# A worked search through crystals of space group P1 that contain oxygen for a given band gap

The task is to find which of 12 crystals of space group P1 that contain oxygen has a band gap of 3.17 eV, within 0.10 eV. For this, the band gap of one candidate after another is calculated with LAK, using VASP 6.6.1. Before these calculations, the crystal structures had been relaxed with PBEsol.

The mean atomic mass of each candidate is already known and is listed in the following table.

```
candidate     mean atomic mass (u)
K3Ba2NaSn2O8                  48.8
ScInSiGeO7                    33.9
SiGe2SnO8                     35.0
ZrHfW2N4O4                    63.1
YScTa2O8                      52.0
KBa2Na3Sn2O8                  46.8
Y2TaNbO8                      48.3
Si2GeSnO8                     31.3
Na8TiSiO8                     21.5
HfTiW2O8                      60.2
SiO2                          20.0
ZrHfTi2O8                     41.1
```

From earlier results it is known that, for crystals of space group P1 that contain oxygen, the band gap is mostly smaller when the mean atomic mass is higher. This rule, which is limited to crystals of space group P1 that contain oxygen, is followed here.

The calculation is first made for SiO2, giving 6.28 eV.

This result is too high, so a crystal with a higher mean atomic mass is chosen next: KBa2Na3Sn2O8, whose mean atomic mass is 46.8 u. It gives 2.06 eV.

A linear estimate from the last two results gives a mean atomic mass of about 39.8 u for the target. Among those left, ZrHfTi2O8 is nearest with 41.1 u. It gives 3.48 eV.

The search ends without a match. From the results obtained so far and the rule used to guide the search, the wanted crystal is expected to have a mean atomic mass between 41.1 u and 46.8 u, but none of the untried candidates falls in that range. The closest result, 3.48 eV, was obtained for ZrHfTi2O8.